## A search among crystals of space group P4/mmm for a given shear modulus

To find a crystal among 11 crystals of space group P4/mmm whose shear modulus equals 116 GPa within 4 GPa, we calculated the shear modulus candidate by candidate using PBE in the unnamed code. The following table gives, for each candidate, the mean nearest-neighbour distance known from earlier calculations.

| candidate | mean nearest-neighbour distance (Å) |
|---|---|
| NaSc2HgTe4 | 3.01 |
| MgZnS2 | 2.58 |
| BaSrPb2O6 | 2.33 |
| HfAl2SnO6 | 2.00 |
| SrCaGe2O6 | 2.06 |
| Ti2MnCo | 2.56 |
| Fe2CoPd | 2.52 |
| Li2MgAg | 2.90 |
| CaMgZr2P4 | 2.69 |
| LaTi2AuO6 | 2.11 |
| TiAu2MoO6 | 2.07 |

Since earlier results for crystals of space group P4/mmm show that a lower shear modulus is mostly found where the mean nearest-neighbour distance is larger, the search was directed accordingly.

The search started with MgZnS2, whose shear modulus comes out as 48 GPa.

As the value lies below the target, the search continued with HfAl2SnO6, which has a smaller mean nearest-neighbour distance of 2.00 Å and gives 116 GPa.

This candidate is accordingly the crystal in question, which brought the search to an end.